I want to find, among 13 crystals that contain lanthanum, one with a band gap of 3.8 eV within 0.1 eV. Each candidate is calculated separately with PBE+D3(BJ) in SIESTA. All structures were first relaxed with PBEsol, and I used them as they were.

Known in advance is the mean atomic mass of each candidate, as follows.

```
candidate,mean atomic mass (u)
La2AlGaO6 (P4/mcc),47.1
KLaSn2O6 (P4/mmm),51.1
La2AlGaO6 (P4/mbm),47.1
La2O3 (P-3m1),65.2
La2S2O (Pnma),71.6
La8Se3S5O4 (P1),78.6
La4Cu2AgAuSe8 (P2),101.2
La2S2O (P2_1/c),71.6
La8Se7SO4 (P1),88.0
BaLa2Cl8 (C2/m),63.5
La8SeS7O4 (P1),73.9
La2AlGaO6 (I4/m),47.1
La2Se2O (P2_1/c),90.4
```

Among crystals that contain lanthanum, a higher mean atomic mass has mostly gone with a smaller band gap in earlier results, and this guides my choice.

For BaLa2Cl8, my first candidate, I obtain 4.0 eV. The value is too high, so the next candidate is La2O3, with a higher mean atomic mass of 65.2 u. It yields 3.9 eV. With this I have found the crystal for the target of 3.8 eV after two runs.